Suppose a bulk modulus of 161.74 GPa is required, within 4.00 GPa. Which of 11 crystals that contain magnesium provides it? We calculate candidates one at a time, using the unnamed plane-wave code with PBEsol. Earlier calculations give the following values of formation energy for the candidates.

```json
[
  {"candidate": "MgCd5Te3Se3 (P3m1)", "formation energy (eV/atom)": -0.55},
  {"candidate": "MgScGe (P6_3/mmc)", "formation energy (eV/atom)": -0.51},
  {"candidate": "BaMgSi3 (I-4m2)", "formation energy (eV/atom)": -0.23},
  {"candidate": "MgZnO2 (Pmn2_1)", "formation energy (eV/atom)": -2.04},
  {"candidate": "Mg3Pd3As4 (P-43m)", "formation energy (eV/atom)": -0.30},
  {"candidate": "Mg2ZnCdO4 (C2/m)", "formation energy (eV/atom)": -1.92},
  {"candidate": "Ca3MgO4 (P4/mmm)", "formation energy (eV/atom)": -2.90},
  {"candidate": "Mg2Zn2SeS3 (P3m1)", "formation energy (eV/atom)": -1.07},
  {"candidate": "Mg3Zn2CdO6 (P3m1)", "formation energy (eV/atom)": -1.96},
  {"candidate": "MgZnCd2Te2Se2 (P1)", "formation energy (eV/atom)": -0.61},
  {"candidate": "MgZn5Te6 (Pmm2)", "formation energy (eV/atom)": -0.46}
]
```

For crystals that contain magnesium, a higher formation energy mostly goes with a lower bulk modulus, as earlier results show. We use this to choose.

The first candidate is Mg3Pd3As4, whose bulk modulus comes out as 79.79 GPa.

Too low, then. Next is Mg3Zn2CdO6, whose formation energy of −1.96 eV/atom is lower, and it yields 163.14 GPa.

Since this crystal meets the target, the search is complete after two runs.